The question is at which biaxial strain in the (110) plane the volume per atom of InSb (zinc blende) reaches 33.89 Å³, within 0.07 Å³. I answered it with HISS+SOC calculations in the unnamed plane-wave code. We can run the calculations at -1, 0, +1 and +2 % and at no other setting.

Starting at 0 %, the result is 34.33 Å³. So far the value is too high. The next setting follows from the fact that stretching a crystal usually gives it more volume, which points to -1 %. Its result is 33.86 Å³. That result is within the tolerance of the target, which ends the search. Interpolated, the exact target of 33.89 Å³ corresponds to about -0.94 %.